**Which of the crystals of 5 elements has the wanted effective electron mass?**

Consider 14 crystals of 5 elements. Using PBEsol in the unnamed plane-wave code, we calculate the effective electron mass candidate by candidate until one reaches 0.344 mₑ within 0.010 mₑ.

We start from what earlier calculations have already established, namely the minimum direct gap of each candidate, given in the table that follows.

| candidate | minimum direct gap (eV) |
|---|---|
| YBiSbBrO4 (I4/mmm) | 1.5 |
| Li4Hg2SiGeO8 (Pm) | 1.9 |
| Ag2SeC2SN2 (Pm) | 2.3 |
| MgScGaSnN4 (Pm) | 1.2 |
| BaInBO3F2 (P-62c) | 4.2 |
| Cd2H2BrClO2 (P3m1) | 1.6 |
| Al2GaInS5O (P1) | 1.5 |
| BaSrHfTiO6 (Pmm2) | 2.6 |
| CaMg2ZnCd2S6 (Cm) | 2.1 |
| ZnAl3GaCdO8 (R3m) | 2.8 |
| ZnGa2CdCu2S6 (P1) | 0.5 |
| Lu4ScAl2GaO12 (R3) | 3.7 |
| BaSrHfSnO6 (Pmmm) | 3.6 |
| ZnAu2SiSe2S2 (C2) | 0.8 |

To guide the choice, we use what earlier results for crystals of 5 elements show, namely that a larger minimum direct gap usually comes with a larger effective electron mass.

Beginning with BaSrHfTiO6, we find 0.635 mₑ. This is too high, so we turn to a crystal with a smaller minimum direct gap: ZnGa2CdCu2S6, whose minimum direct gap is 0.5 eV. It gives 0.111 mₑ. That falls short, so we pick a candidate with a larger minimum direct gap, namely Ag2SeC2SN2 (2.3 eV), which yields 0.500 mₑ. A linear estimate from the last two points places the target at a minimum direct gap of roughly 1.6 eV. We therefore take Cd2H2BrClO2 (1.6 eV), the nearest of those left, and obtain 0.270 mₑ. A straight line through the last two results puts the target at a minimum direct gap of about 1.8 eV. Of the candidates left, Li4Hg2SiGeO8 comes nearest with 1.9 eV, and it gives 0.342 mₑ. The result meets the condition, so this is the crystal sought, found after five runs.